Question: which of these 9 crystals with the zinc-blende structure reaches a maximum zone-centre phonon frequency without LO shift of 204.1 cm⁻¹, within 5.0 cm⁻¹? We answer it with MACE-MPA-0 in MACE, one candidate per run.

For each candidate, the bulk modulus is known from earlier work. Here are the values.

<table>
<tr><th>candidate</th><th>bulk modulus (GPa)</th></tr>
<tr><td>MgSe</td><td>50</td></tr>
<tr><td>HgO</td><td>82</td></tr>
<tr><td>ZnS</td><td>71</td></tr>
<tr><td>CdTe</td><td>33</td></tr>
<tr><td>ScN</td><td>142</td></tr>
<tr><td>GaAs</td><td>65</td></tr>
<tr><td>HgS</td><td>48</td></tr>
<tr><td>CdS</td><td>51</td></tr>
<tr><td>HgSe</td><td>40</td></tr>
</table>

Among crystals with the zinc-blende structure, the maximum zone-centre phonon frequency without LO shift is mostly higher where the bulk modulus is higher. This is known from earlier results. We choose candidates with it in mind. The search begins with HgS, which gives 150.0 cm⁻¹. Too low. We move to a higher bulk modulus and choose GaAs, whose bulk modulus is 65 GPa. The result is 247.5 cm⁻¹. The linear estimate for the bulk modulus is about 57 GPa. No crystal left matches it exactly. CdS comes closest with 51 GPa and gives 207.1 cm⁻¹. This matches the target of 204.1 cm⁻¹. The search ends here.